My question here is simple: what biaxial strain in the (10-10) plane brings the density of Y2ScInN4 (R-3m) to 6.14 g/cm³, give or take 0.01 g/cm³? To find out, I ran PET-MAD-S 1.6+D3(BJ) calculations in UPET 0.3.1. The settings available to me were limited to 0, +1, +2 and +3 %.

I started at 0 % and got 6.23 g/cm³. So far the value was too high. It is well established that stretching a crystal usually lowers its density, so the next setting to try was +2 %, and it gave 6.06 g/cm³. A straight line through the last two runs reaches the target at about +1.1 %. The nearest setting available is +1 %, and it gives 6.14 g/cm³. That is close enough to the target of 6.14 g/cm³, so the search ends after three runs.